The question is which of 13 crystals of two elements has a mean nearest-neighbour distance of 1.844 Å, within 0.040 Å. The mean nearest-neighbour distance is calculated for one candidate at a time with PBE in VASP 6.6.1. The table below gives the mean atomic mass of each candidate, which is already available.

<table>
<tr><th>candidate</th><th>mean atomic mass (u)</th></tr>
<tr><td>PdIr (P-3m1)</td><td>149</td></tr>
<tr><td>SiGe4 (Imma)</td><td>64</td></tr>
<tr><td>InS (I4/mcm)</td><td>73</td></tr>
<tr><td>FeNi3 (C2/m)</td><td>58</td></tr>
<tr><td>AlF3 (Cmcm)</td><td>21</td></tr>
<tr><td>Co5Pd (P-6m2)</td><td>67</td></tr>
<tr><td>BaO2 (I4/mmm)</td><td>56</td></tr>
<tr><td>AgW (CsCl type)</td><td>146</td></tr>
<tr><td>Si5C7 (Cm)</td><td>19</td></tr>
<tr><td>PtS (P4_2/mmc)</td><td>114</td></tr>
<tr><td>FeAu (R-3m)</td><td>126</td></tr>
<tr><td>Mg2Zn (P-62m)</td><td>38</td></tr>
<tr><td>ScF3 (ReO3 type)</td><td>25</td></tr>
</table>

Since earlier results for crystals of two elements show that a higher mean atomic mass mostly comes with a larger mean nearest-neighbour distance, that relation is used to decide which candidate to try. The search begins with FeAu, for which the mean nearest-neighbour distance is 2.767 Å. Being too high, this calls for a candidate with a mean atomic mass that is lower. Si5C7, at 19 u, gives 1.734 Å. Drawing a straight line through the two most recent results suggests a mean atomic mass near 30 u, so the next candidate is ScF3, with 25 u, which yields 2.035 Å. That is too high, so the next candidate should have a mean atomic mass that is lower: AlF3, with 21 u. It gives 1.823 Å. This is the one we were after, which ends the search after four runs.